**Pressure required for a target mean nearest-neighbour distance in PdPb2 (I4/mcm)**

Question: at which pressure does the mean nearest-neighbour distance of PdPb2 (I4/mcm) reach 2.992 Å, within 0.001 Å? The answer is obtained from MACE-MPA-0 calculations in MACE. Calculations are available only at 0, 0.5, 1 and 2 GPa.

Starting at 2 GPa, the value obtained is 2.963 Å. It is known that pressure usually brings the atoms closer together. As the value so far is too low, the search continued with 1 GPa. The result was 2.977 Å. A straight line through the last two results puts the target near -0.07 GPa. At 0 GPa, the nearest setting available, the value is 2.993 Å. This satisfies the tolerance for the target value 2.992 Å, and the search ends after three runs.

All runs described above are listed below in the order in which they were carried out.

```
pressure (GPa)  mean nearest-neighbour distance (Å)
2                                             2.963
1                                             2.977
0                                             2.993
```